To find the share of La replaced by Y that brings the lattice parameter c of La3TaO7 (Cmcm) to 7.4994 Å (tolerance 0.0200 Å), we ran a series of PBEsol calculations in VASP 6.6.1. Within this study, runs can be made at 0, 16.7, 66.7, 83.3 and 100 % and at no other setting.

At 16.7 %, the initial calculation yields 7.6696 Å. Being too high, the result alone does not indicate the way to go, so we tried 66.7 % next and obtained 7.5581 Å.

A straight line through the last two runs reaches the target at about 93 %. The nearest available setting, 100 %, gives 7.4371 Å. At 83.3 %, the setting closest to the linear estimate of 83 %, the result is 7.4947 Å. No further settings were tried, as this value falls within the tolerance. The search thus required four runs.